## The pressure at which SiGeC (Ima2) reaches a chosen lattice parameter c

The question is which pressure gives SiGeC (Ima2) a lattice parameter c of 11.791 Å, to within 0.010 Å, and it is answered by r2SCAN calculations in VASP 6.6.1. Calculations are available only at 0, 3, 6 and 9 GPa, so the answer has to be chosen from among these settings.

Starting at 9 GPa, the result is 11.665 Å. The result up to now is too low. It is known that pressure usually shortens the lattice parameters, so the setting should be changed in that sense, and we therefore try 6 GPa, obtaining 11.716 Å. Since the last step helped without reaching the target, we continue in the same direction to 3 GPa. The result is 11.789 Å. That is close enough to the target, and the search is complete after three runs.